Using MACE-MPA-0 in MACE 0.3.16, we calculate the formation energy of 16 crystals of space group Cm that contain arsenic one at a time until one comes to -0.294 eV/atom, within 0.010 eV/atom.

We already have the volume per atom for each candidate from previous calculations:

| candidate | volume per atom (Å³) |
|---|---|
| Al2GaIn9As12 | 28.11 |
| Al2Ga6As7P | 23.22 |
| Ta5NbAs2P4 | 16.14 |
| AlGa3InSbAs4 | 26.01 |
| Al3In2As3P2 | 24.44 |
| AlGa3AsPN2 | 16.05 |
| In6Sb5As | 35.02 |
| AlGa3As2P2 | 22.15 |
| Ga2In4SbAs2P3 | 26.95 |
| AlGa4Sb2As3 | 25.91 |
| GaB5Sb3As3 | 17.51 |
| GaIn5As3P3 | 27.12 |
| Ga5Sb2As3 | 26.05 |
| AlIn3As4 | 28.02 |
| GaIn2Sb2As | 31.75 |
| AlIn2As2P | 26.32 |

For crystals of space group Cm that contain arsenic, previous results suggest that the formation energy is mostly higher where the volume per atom is larger. The choice is guided by this. We calculate Ta5NbAs2P4 first and obtain -0.763 eV/atom. Too low. The next candidate, AlIn3As4, has a larger volume per atom (28.02 Å³) and gives -0.299 eV/atom. The search is therefore over: this crystal meets the requirement.